# Finding the biaxial strain in the (11-20) plane that gives AlN (wurtzite) a wanted density

At which biaxial strain in the (11-20) plane does the density of AlN (wurtzite) reach 3.31 g/cm³, within 0.01 g/cm³? We answer this with r2SCAN calculations in VASP 6.6.1. Keep in mind that runs can be done at -2.25, -1.5, -0.75 and 0 % and nowhere in between.

Start with -1.5 %: the result is 3.34 g/cm³. The current value is too high. Since stretching a crystal usually lowers its density, we choose -0.75 %, and the result is 3.31 g/cm³. This is within the tolerance, so the search stops here.